To find the biaxial strain in the (0001) plane at which Li2TaSbO6 (R3) has an in-plane stress of 2.408 GPa, within 0.300 GPa, a series of LDA calculations was run in VASP. Only the settings -1, -0.5, +0.5 and +1 % were available for the runs.

Starting from −1 %, the first result is −2.631 GPa.

At this point the result is too low. It is known that more stretching needs more tensile stress. This points the search toward −0.5 %, where the value is −1.305 GPa.

A straight line through the last two runs reaches the target at about +0.90 %. The nearest available setting is +1 %, which gives 2.447 GPa.

The value is close enough to the target, and the search ends after three runs.